## Phonon-limited hole mobility at 300 K in the strained plane of CdSe (wurtzite) as a function of biaxial strain in the (11-20) plane

The question addressed here is which biaxial strain in the (11-20) plane gives CdSe (wurtzite) a phonon-limited hole mobility at 300 K in the strained plane of 48.4 cm²/(V s), with a tolerance of 0.8 cm²/(V s). The answer is obtained from r2SCAN calculations in VASP 6.6.1. The mobility also draws on other calculations: HSE06 bands from VASP, and GGA electron–phonon couplings from Quantum ESPRESSO. Runs can be carried out at -1.5, -1, -0.5 and 0 % only.

A first calculation is carried out at 0 %. It gives 37.0 cm²/(V s). With the first run placed at the limit of the range and its value below the target, the choice of direction is fixed. The workflow proceeds to -1 %, for which the result is 48.3 cm²/(V s). This result is within the tolerance, and the search ends after two runs.